This search finds the pressure that brings the lattice parameter a of WMoSe2S2 (R3m) to 3.201 Å, with a tolerance of 0.001 Å. All runs were done with CHGNet 0.3.0+D3(BJ) in the chgnet package. Keep in mind that the calculations are available at 0, 1, 2 and 3 GPa and at no other settings.

Run 1 is at 0 GPa and yields 3.215 Å.

The current value is too high, and pressure usually shortens the lattice parameters. This points to 2 GPa as the next setting. The run gives 3.201 Å.

That result is close enough to the target, and the search ends.